The question was which of 11 crystals that contain oxygen has a density of 6.40 g/cm³, within 0.20 g/cm³. We calculated the density for one candidate at a time with MACE-MPA-0 in MACE. We used the known mean atomic mass of the candidates, listed here.

```
candidate   structure  mean atomic mass (u)
Mg2ZnO3          P3m1                 27.00
La4LuYO9           Cm                 64.23
ZrMnO3            R3c                 38.83
Mg6Si2SO         C2/m                 25.01
La3YO6             Pm                 60.16
La2YNbO7         Ama2                 51.97
AlNO4          P3_221                 17.50
SrAl2Cu2O6     I4/mcm                 33.15
CaTiSeO2       P4/mmm                 39.78
Sr2TiSnO6        C2/m                 43.78
NaNdTa2O6       Fm-3m                 62.51
```

The choice followed earlier results for crystals that contain oxygen, in which a higher mean atomic mass was mostly accompanied by a higher density.

First calculated was ZrMnO3, with a density of 4.94 g/cm³.

Too low. The next candidate, La2YNbO7, had a higher mean atomic mass of 51.97 u and came out at 5.90 g/cm³.

Joining the last two results by a straight line gave a mean atomic mass of about 58.81 u. We took La3YO6, the nearest remaining candidate at 60.16 u, and got 6.28 g/cm³.

This crystal met 6.40 g/cm³, which ended the search after three runs.